### Biaxial strain in the (0001) plane and the volume per atom of PtSnS4 (P-3m1)

Target: a volume per atom of 20.192 Å³ for PtSnS4 (P-3m1), within 0.010 Å³. Variable: biaxial strain in the (0001) plane. Method: PBE+D3(BJ) in VASP. Only the following settings are available: 0, +0.75, +1.5 and +2.25 %.

First run: +2.25 %, giving 20.274 Å³. Because stretching a crystal usually gives it more volume and the current value is too high, the next setting to try is +0.75 %. This yields 20.164 Å³. The target lies between the results at +0.75 % and +2.25 %. The next run is at +1.5 %, between them. It gives 20.222 Å³. The search ends without a match. The target 20.192 Å³ falls between the results for +0.75 % and +1.5 %, two neighbouring settings. Neither lies within the tolerance. +0.75 % comes closest, at 20.164 Å³. Linear interpolation puts the target near +1.11 %.